The task is to find the biaxial strain in the (010) plane at which Al2GaInO6 (Cm) has a band gap of 3.10 eV, within 0.01 eV. Each trial is a PBE+D4 calculation in VASP 6.6.1. It should be borne in mind that the atomic positions and cell shapes come from a prior relaxation with PBEsol. Runs are available at -3, -2, -1 and 0 % only, so the answer must be sought among these settings.

We begin at 0 % and obtain 2.90 eV. With the first run made at a limit of the range and its value too low, settings on only one side are left for consideration. -1 % is selected next. The result is 3.00 eV. A straight line through the last two runs reaches the target at about -2.0 %. The nearest available setting is -2 %, which gives 3.09 eV. The value is now close enough to 3.10 eV, and no further runs are needed.